The question addressed is which of 10 crystals of space group Fm-3m reaches a formation energy of -1.4166 eV/atom, within 0.0600 eV/atom. The formation energy is obtained candidate by candidate from SevenNet-0+D3(BJ) calculations in SevenNet 0.13.0.

Values of the volume per atom from earlier calculations are listed below for all candidates.

| candidate | volume per atom (Å³) |
|---|---|
| K2PdF6 | 15.9 |
| Ba2TiSnO6 | 13.6 |
| Cs2GePbCl6 | 32.9 |
| Ba2TiPbO6 | 14.3 |
| Cs2PdF6 | 20.2 |
| NaLaTi2O6 | 11.6 |
| Cs2InAgBr6 | 33.9 |
| Na2PdF6 | 13.7 |
| Rb2PdF6 | 17.6 |
| Ba2TaAlO6 | 12.8 |

The choice of candidates is guided by earlier results for crystals of space group Fm-3m, in which a larger volume per atom mostly accompanies a higher formation energy.

Ba2TiSnO6 is calculated first. Its formation energy is -2.7991 eV/atom. Since the result is too low, the search moves to a larger volume per atom. The candidate Cs2GePbCl6, whose volume per atom is 32.9 Å³, gives -1.6009 eV/atom. As the result falls short of the target, the next candidate should have a larger volume per atom. Cs2InAgBr6, at 33.9 Å³, is chosen and yields -1.4027 eV/atom. The search among the crystals is therefore complete, with this crystal meeting the target of -1.4166 eV/atom.